To establish the share of Zn replaced by Mg at which the static permittivity of ZnSe (zinc blende) equaled 8.4 to within 0.1, a series of PBEsol calculations was run in VASP 6.6.1. Only the settings 25, 50, 75 and 100 % were available for the calculations.

The search began at 25 %, which gave 9.5. An extreme setting was used first, and its result was too high. This left settings on one side only. Of these, 50 % was calculated next, with a result of 8.7. Since the last change was in the correct direction but too small, we continued to 75 % and obtained 8.0. The search ended without a match. The neighbouring settings 50 % and 75 % bracketed the target of 8.4, yet both results were outside the tolerance. 50 % came closest, at 8.7, and a straight line between the two results reached the target at roughly 61 %.